## Tuning the volume per atom of CdTe (zinc blende) through the strain along [110] under uniaxial stress

To find the strain along [110] under uniaxial stress at which CdTe (zinc blende) attains a volume per atom of 34.93 Å³, within 0.02 Å³, we performed a series of PET-OMat-S+D3(BJ) calculations with UPET 0.3.1. Since runs are possible only at -2.4, -1.2, 0, +1.2 and +2.4 %, the answer is restricted to these values.

The search started from 0 %, which gives a value of 34.72 Å³.

It is known that stretching a crystal usually gives it more volume. As the current result was too low, this pointed to +2.4 % as the next setting, and the run there gave 34.92 Å³. The calculation at +2.4 % gives 34.92 Å³, which satisfies the target of 34.93 Å³. In total, two runs were needed.